The question is which of 8 crystals of space group R3 that contain arsenic has a formation energy of -1.03 eV/atom, within 0.06 eV/atom. The formation energy is calculated for one candidate at a time with PBE in VASP 6.6.1.

From earlier calculations, the following values of volume per atom are available for the candidates:

```
candidate    volume per atom (Å³)
In6SbAs4P                   30.12
Li2TaAsO6                   10.78
Al6SbAs4P                   24.05
Ga6SbAs4P                   24.14
SrFeReAsO6                  13.33
Mn2BiAsO6                   13.12
Ho14Mn3As12                 22.23
In8As7P                     26.65
```

Previous calculations on crystals of space group R3 that contain arsenic mostly show a higher formation energy for those with a larger volume per atom. The search was guided accordingly.

The search is started with Mn2BiAsO6. Its formation energy is found to be -1.39 eV/atom.

The value lies below the target, and a candidate with a larger volume per atom is taken: SrFeReAsO6 (13.33 Å³), which gives -1.58 eV/atom.

The rule of thumb is not followed by SrFeReAsO6, whose result lies further from the target. Other factors than the volume per atom must play a part, and the search is continued. With the result below the target, Ho14Mn3As12 is calculated next, as its volume per atom of 22.23 Å³ is larger. This yields -1.05 eV/atom.

This crystal is therefore the one that was sought, and the search ends after three runs.